The number of layers at which HfS2 (CdI2 type) has a band gap of 1.125 eV (tolerance 0.007 eV) is determined from a series of PBE+D3(BJ) calculations with GPAW. Calculations are available only at 1, 2, 3 and 4 layers.

Run 1: 1 layer, result 1.211 eV.
The value from the first run, taken at the outermost setting, was too high. This left one side of the range open, and 2 layers was tried next, with the result 1.129 eV.
This is within the tolerance of the target, and the search ends.